Finding the pressure at which KMg4As2P (P4/mmm) reaches a target band gap

At which pressure does the band gap of KMg4As2P (P4/mmm) reach 1.80 eV, within 0.02 eV? This section answers the question with QSGW calculations in VASP. All calculations start from structures relaxed beforehand with HSE06. Calculations are available only at 0, 1, 2, 3 and 4 GPa.

The initial run is made at 0 GPa and gives 2.08 eV. A value that is too high at the extreme setting of the range leaves only one direction open. The search continued with 2 GPa and obtained 1.88 eV.

From a linear estimate through the last two points, the target lies at about 2.8 GPa. The next run therefore uses 3 GPa and gives 1.79 eV. The result is close enough to 1.80 eV to lie within the tolerance, so the search stops here.